The task: find the pressure at which HSeC2 (C2/c) has a band gap of 0.223 eV, give or take 0.030 eV. Each trial is an rVV10 calculation run in the unnamed plane-wave code. Keep in mind that results can be obtained for 0, 2, 4, 6 and 8 GPa only, so those are the settings we can check.

As a starting point we take 0 GPa, which gives 0.839 eV. We began at one end of the range and got a value above the target. The search can only continue in one direction now. Trying 2 GPa gives 0.582 eV. The last two runs define a straight line that meets the target at around 4.8 GPa. At 4 GPa, the closest setting, we get 0.431 eV. A straight line through the last two runs reaches the target at about 6.8 GPa. The nearest available setting is 6 GPa, and it gives 0.319 eV. From the last two results, a straight line suggests about 7.7 GPa. So we try 8 GPa, the nearest available setting. The result is 0.217 eV. We are within the tolerance now, and the search stops.